Dependence of the band gap of MgSn3O4 (P4mm) on pressure

Calculations with r2SCAN+D3(BJ), carried out in GPAW, are used to find the pressure that brings the band gap of MgSn3O4 (P4mm) to 0.94 eV, within 0.02 eV. Runs exist for 0, 0.5, 1 and 2 GPa only.

A first calculation at 2 GPa returns 0.76 eV. Too low a value at the very first setting, which lies at one end of the range, leaves settings on one side only. Of these, 1 GPa is tried next and gives 0.94 eV. With that, the result lies within the tolerance, and the search stops after two runs.